This section records a search among 13 crystals of space group R3m for one with an elastic constant C44 of 10.54 GPa, with a tolerance of 1.00 GPa. Candidates are calculated one after another with PET-OMat-S+D3(BJ) using UPET 0.3.1. Previous calculations give the volume per atom for each of the candidates. These values are set out in the table that follows.

```
candidate,volume per atom (Å³)
Zn3Cd2SeS4,22.32
Cd2AsBr,30.89
Ga2TeS,25.72
Ga4TeSe2S,24.93
Ga4In3P7,22.45
Al5As2P3,21.22
Ga4InSbAs4,25.24
InSe,29.29
Al2AsP,21.46
CdSnS2,27.37
Ga4In3As7,25.37
ZrHfNi2Sn2,18.50
Ga4In3Sb7,31.47
```

Among crystals of space group R3m, a larger volume per atom has mostly gone with a lower elastic constant C44 in earlier results, and the choice of candidates is guided by this.

Beginning with Zn3Cd2SeS4, the result is 19.07 GPa.

Too high, so the search moves to a larger volume per atom. Ga4TeSe2S, at 24.93 Å³, yields 10.64 GPa.

That is within the tolerance: Ga4TeSe2S gives 10.64 GPa, and two runs were needed in all.